## A crystal with the target shear modulus among crystals of space group Pm-3m

Among 12 crystals of space group Pm-3m, I searched for one whose shear modulus equals 29.8 GPa to within 3.0 GPa, using PET-OMAD-S calculations in UPET, one candidate at a time. Earlier calculations provide the mean nearest-neighbour distance for each candidate, as listed in the following table.

| candidate | mean nearest-neighbour distance (Å) |
|---|---|
| Mg4Te3S | 2.88 |
| Y4SeS3 | 2.76 |
| Ti3CdC | 2.27 |
| SrCa3S4 | 2.86 |
| Sr3PbS4 | 2.98 |
| La4SeS3 | 2.93 |
| NiPt3Si8 | 2.39 |
| Sc4SeS3 | 2.61 |
| Na8SeO3 | 2.52 |
| LaY3Se4 | 2.89 |
| Sc3TlC | 2.44 |
| ScHf3N4 | 2.24 |

Earlier results for crystals of space group Pm-3m show that those with a larger mean nearest-neighbour distance mostly have a lower shear modulus. I used this to guide the choice of the next candidate. For the first candidate, Mg4Te3S, the calculation gives 34.5 GPa. Since the result exceeds the target, the next candidate has a larger mean nearest-neighbour distance. I took La4SeS3 (2.93 Å) and obtained 28.4 GPa. The search therefore ends here, with this crystal as the one sought.